Sought is a crystal among 8 crystals of the Cu3Au type whose maximum atomic spin moment lies within 0.10 μB of 2.23 μB. Calculations use WC in GPAW, one candidate after another. Earlier calculations give the following values of volume per atom for the candidates.

| candidate | volume per atom (Å³) |
|---|---|
| MnCu3 | 12.146 |
| GaFe3 | 11.861 |
| Ni3Pt | 11.769 |
| Ni3Pd | 11.633 |
| MnNi3 | 10.846 |
| MnAg3 | 16.433 |
| MnPt3 | 14.681 |
| Mn3Ge | 11.752 |

To choose the next candidate, use the trend seen earlier for crystals of the Cu3Au type: those with a larger volume per atom mostly have a larger maximum atomic spin moment. First comes Mn3Ge. Its maximum atomic spin moment is 1.64 μB. To bring the value up, MnCu3 is taken next, since its volume per atom is larger (12.146 Å³). The result is 3.48 μB. Drawing a straight line through the last two results gives a volume per atom of about 11.878 Å³ for the target. Next, then, is GaFe3 (11.861 Å³), with 2.28 μB. GaFe3 meets the target with 2.28 μB, after three runs.